At what biaxial strain in the (001) plane does the mean nearest-neighbour distance of ZrHfNbN3 (Imm2) reach 2.2447 Å, to within 0.0020 Å? This is answered with a series of PBE calculations in VASP. Only the settings -0.8, 0, +0.8 and +1.6 % are available for runs in this workflow.

The first run, at -0.8 %, gives 2.2203 Å. Because stretching a crystal usually moves its atoms apart and the current value is too low, the workflow selects +0.8 % as the next setting. It returns 2.2435 Å. This meets the target of 2.2447 Å within the tolerance, which concludes the search.